# Screening sheets that contain bismuth for a chosen ionisation energy

Let us find, among 12 sheets that contain bismuth, one whose ionisation energy is 4.98 eV within 0.10 eV. We calculate the candidates one by one with HSE06@PBE in GPAW. The atomic positions and cell shapes were taken from a relaxation with r2SCAN+D3(BJ).

Earlier calculations give the band gap for each candidate, as listed here.

| candidate | form | band gap (eV) |
|---|---|---|
| BiI3 | single layer | 3.3 |
| BiBrO | 2 layers | 3.1 |
| BiSb3Te2Se4 | single layer | 1.4 |
| BiSbS2I2 | 2 layers | 2.3 |
| LuBiS2O | 2 layers | 0.9 |
| Bi2Sb2Te5Se | 2 layers | 0.8 |
| SrBiS2F | 2 layers | 1.0 |
| Bi2S3 | turned 180°, S over Bi | 1.4 |
| BiIO | 3 layers | 2.3 |
| BiSbI6 | 3 layers | 2.6 |
| Bi2Te3 | single layer | 1.4 |
| Bi2BrClO2 | 2 layers | 3.3 |

For sheets that contain bismuth, earlier results show the band gap and the ionisation energy mostly rising together, so a larger band gap suggests a higher ionisation energy. That guides our choice. The first candidate is BiSb3Te2Se4. Its ionisation energy comes out as 5.84 eV. That's above the target. Next is LuBiS2O, whose band gap is smaller at 0.9 eV, and it gives 4.99 eV. That matches the target of 4.98 eV, so the search ends with this crystal.